### Screening crystals that contain germanium for a given effective hole mass

The goal is a crystal with an effective hole mass of 1.96 mₑ. A deviation of up to 0.06 mₑ is accepted. There are 14 crystals that contain germanium to choose from. We calculate them one by one with r2SCAN in VASP 6.6.1.

Earlier calculations provide the band gap for each candidate, as listed in the table.

| candidate | band gap (eV) |
|---|---|
| Mg3CdSi2Ge2N8 (P1) | 2.9 |
| Ge2Sn6Te2Se5S (Pm) | 1.0 |
| Y3GeN3O2 (Fmm2) | 2.7 |
| GeSn3Se4 (Imma) | 0.6 |
| Si2Ge3Sn (Cm) | 0.4 |
| SiGeSn2O8 (Immm) | 2.3 |
| GeSnTeS3 (P1) | 1.9 |
| HfGe4SnO8 (P2/m) | 1.9 |
| Zn3SiGe2C3S3 (P31m) | 1.8 |
| Mg2Ge2N3Cl3 (R3) | 2.2 |
| HfSi2GeO8 (P222_1) | 4.4 |
| HfGeSn2O8 (I-4m2) | 1.2 |
| Ti2SiGeO8 (Immm) | 1.6 |
| HfSi2GeO8 (P-1) | 3.5 |

Earlier work on crystals that contain germanium shows a trend. A larger band gap mostly comes with a larger effective hole mass. The next candidate is chosen with this in mind.

First comes HfSi2GeO8 (P-1). Its result is 1.57 mₑ.

This lies below the target. We therefore try HfSi2GeO8 (P222_1), whose band gap is larger, at 4.4 eV. Its result is 1.94 mₑ.

The crystal matches the target within the tolerance. The search ends.